Finding a crystal with a given minimum direct gap among crystals of space group P3m1

Among 13 crystals of space group P3m1, the task is to identify a crystal whose minimum direct gap equals 1.275 eV within 0.100 eV. Each candidate in turn is calculated with r2SCAN in VASP 6.6.1. All structures entering these calculations had previously been relaxed with PBEsol.

The known values of the mean atomic mass for the candidates are collected in the following table.

| candidate | mean atomic mass (u) |
|---|---|
| Y3ScO6 | 40.8 |
| MgZnPI | 61.9 |
| LiInTe2 | 94.2 |
| Al3InN4 | 31.5 |
| Zn2SeS | 60.4 |
| Al2GaBN4 | 23.8 |
| Pb6TeS5 | 127.6 |
| ScAuSe2 | 100.0 |
| Mg4GeSnO8 | 29.8 |
| Zn6Te5Se | 92.4 |
| Zn4TeS3 | 60.7 |
| Si11Ge | 31.8 |
| Y2Sc3BN6 | 34.0 |

For crystals of space group P3m1, it is known from earlier results that the mean atomic mass and the minimum direct gap mostly move in opposite directions: those with a higher mean atomic mass tend to have a smaller minimum direct gap. This served as a guide in choosing.

As a starting point, Mg4GeSnO8 is calculated, giving a minimum direct gap of 3.307 eV. As this is above the target, the next candidate is Zn6Te5Se, whose mean atomic mass of 92.4 u is higher. Its calculation yields 1.224 eV. This crystal is therefore the one that was sought, found after two runs.